**Screening of crystals that contain indium by band gap**

Of 11 crystals that contain indium, the one whose band gap equals 1.647 eV to within 0.100 eV is to be identified. Calculations are done singly, with G0W0@PBEsol using VASP. The crystal structures were relaxed beforehand with PBEsol.

For all candidates, the mean atomic mass is available in advance. The values are as follows.

| candidate | mean atomic mass (u) |
|---|---|
| Rb2InAgF6 (Fm-3m) | 50.8 |
| In2S3 (R-3c) | 65.2 |
| Sc2AlInN4 (I-4m2) | 36.0 |
| Al2GaInO6 (R3) | 33.5 |
| ScInN2 (P-3m1) | 46.9 |
| ScAlIn2N4 (P3m1) | 44.7 |
| GaInN2 (Cm) | 53.1 |
| YAl2InN4 (C2/m) | 39.2 |
| ScAlIn2O6 (R3) | 39.8 |
| InAlN2 (Pmn2_1) | 42.5 |
| InB3N4 (P-43m) | 25.4 |

The choice is guided by a trend seen in earlier results for crystals that contain indium: where the mean atomic mass is higher, the band gap is mostly smaller.

The first calculation, for YAl2InN4, yielded 2.932 eV.

The value lies above the target. The next calculation was for ScInN2, which has a higher mean atomic mass (46.9 u), and the result was 1.627 eV.

The result matches the target of 1.647 eV, so this is the crystal that was looked for. The search took two runs.